## Finding a chosen elastic constant C44 among crystals of space group R-3m that contain arsenic

The target is an elastic constant C44 of 55 GPa, within 2 GPa. There are 9 crystals of space group R-3m that contain arsenic to choose from. Candidates are calculated one by one, using MACE-MPA-0 in MACE 0.3.16. The table below shows the formation energy for each candidate. These values come from earlier calculations.

```json
[
  {"candidate": "CoAgAs4", "formation energy (eV/atom)": 0.09},
  {"candidate": "AgAsS2", "formation energy (eV/atom)": -0.04},
  {"candidate": "Ce2AsP", "formation energy (eV/atom)": -1.46},
  {"candidate": "In2AsP", "formation energy (eV/atom)": -0.02},
  {"candidate": "Ge3Sn3As8", "formation energy (eV/atom)": 0.14},
  {"candidate": "Ga2AsP", "formation energy (eV/atom)": -0.07},
  {"candidate": "CaHfAs2", "formation energy (eV/atom)": -1.14},
  {"candidate": "Al2AsP", "formation energy (eV/atom)": -0.28},
  {"candidate": "Al2FeCoAs2", "formation energy (eV/atom)": -0.27}
]
```

Among crystals of space group R-3m that contain arsenic, a higher formation energy mostly goes with a lower elastic constant C44. Earlier results show this. We use it to pick the next candidate.

1. The first calculation is for Ga2AsP. It gives an elastic constant C44 of 52 GPa.
2. Too low. The next candidate needs a lower formation energy. That is Al2FeCoAs2, at -0.27 eV/atom. Its result is 55 GPa.

This is the crystal we were looking for.